The workflow varies the number of layers for CaH2O2 (P-3m1). It stops when the calculated ionisation energy is within 0.005 eV of 4.931 eV. All runs use optB86b-vdW in VASP. The structures used here come from a prior relaxation with PBE+D3(BJ). The available settings are limited to 1, 2, 3 and 4 layers.

The search starts at 2 layers. The result is 4.957 eV. The target is lower than this result. A second point is needed to find the direction. At 3 layers, the value is 4.933 eV. The result 4.933 eV at 3 layers meets the target. In total, two runs were made.